The biaxial strain in the (0001) plane at which Ga6AsP5 (P3m1) reaches a target band gap

At which biaxial strain in the (0001) plane does the band gap of Ga6AsP5 (P3m1) come to 1.78 eV, within 0.02 eV? We determine this with HSE06@PBE in GPAW. The calculations start from crystal structures relaxed with PBE. Only the settings -1, 0, +1 and +2 % are open to calculation.

The first run, at +2 %, gives 1.36 eV. A first result below the target at the outermost setting leaves only one direction open. The search therefore turns to 0 % and finds 1.67 eV. A linear estimate from the last two runs places the target near -0.7 %. We run at -1 %, the closest setting available, and obtain 1.78 eV. This lies within the tolerance of the target, so the search ends.